A crystal with a formation energy of -1.6395 eV/atom, within 0.0600 eV/atom, was sought among 15 crystals of space group Ima2 that contain oxygen. The formation energy was calculated for one candidate after another with PBEsol in VASP 6.6.1. Listed below is the volume per atom of each candidate, taken from earlier calculations.

<table>
<tr><th>candidate</th><th>volume per atom (Å³)</th></tr>
<tr><td>Ba2In2O5</td><td>16.80</td></tr>
<tr><td>NbAgSO2</td><td>14.97</td></tr>
<tr><td>ZrSiO4</td><td>25.35</td></tr>
<tr><td>MgZn2HgO4</td><td>13.72</td></tr>
<tr><td>GeO2</td><td>19.19</td></tr>
<tr><td>MgZnO2</td><td>11.85</td></tr>
<tr><td>Sr2In2O5</td><td>15.50</td></tr>
<tr><td>CO2</td><td>9.25</td></tr>
<tr><td>GaBSO2</td><td>13.35</td></tr>
<tr><td>MgZn2GeO4</td><td>13.42</td></tr>
<tr><td>Lu2SO2</td><td>16.10</td></tr>
<tr><td>SiO2</td><td>18.21</td></tr>
<tr><td>GaBSeO2</td><td>14.35</td></tr>
<tr><td>Ca2In2O5</td><td>14.10</td></tr>
<tr><td>MgZn2CdO4</td><td>13.47</td></tr>
</table>

Earlier results for crystals of space group Ima2 that contain oxygen show that those with a larger volume per atom mostly have a lower formation energy, and this was used to guide the choice of candidates.

1. For MgZn2GeO4, the first candidate, the formation energy came out as -1.5333 eV/atom.
2. To bring the result down, Ca2In2O5 was taken next, as its volume per atom of 14.10 Å³ is larger. It gave -2.2193 eV/atom.
3. Too low a result was obtained, and the next candidate, MgZn2CdO4, was picked for its smaller volume per atom of 13.47 Å³. Its result is -1.6273 eV/atom.

This agrees with the target of -1.6395 eV/atom within the tolerance, and the search was concluded with this crystal. In total, three runs were made.